To find which of 16 crystals that contain palladium came to a net spin moment per atom of 0.928 μB, within 0.060 μB, candidates were calculated singly in SIESTA with PBEsol. Below, each candidate is listed with its density of states near the Fermi level, taken from earlier calculations.

```
candidate   structure  DOS within 0.2 eV of the Fermi level (states/eV per atom)
Co5Pd2           C2/m                                                      1.030
MnFeNiPd         P4mm                                                      0.700
Fe2CoPd        P4/mmm                                                      0.696
Fe2Co3Pd3        P4mm                                                      0.758
MnPd5            Cmmm                                                      1.122
Fe2PdPt          C2/m                                                      0.845
FePdB2           Imma                                                      0.486
CoPd          WC type                                                      1.010
NiPd        CsCl type                                                      1.530
MnCoNi3Pd3      P-4m2                                                      1.073
CoPd             R-3m                                                      1.084
Fe2PdPt        I4/mmm                                                      0.634
Mn2FePd4Pt       Pmm2                                                      0.769
CoNiPd          P-3m1                                                      1.244
FePd        NiAs type                                                      0.801
Ni3Pd2           C2/m                                                      1.589
```

The search was guided by a trend seen earlier for crystals that contain palladium: where the density of states near the Fermi level was higher, the net spin moment per atom was mostly smaller. FePd was calculated first. Its net spin moment per atom was 1.591 μB. The result was too high, so a crystal with a higher density of states near the Fermi level was taken next: CoNiPd, whose density of states near the Fermi level is 1.244 states/eV per atom. It gave 0.902 μB. As this crystal met the target of 0.928 μB, it was taken as the result of the search.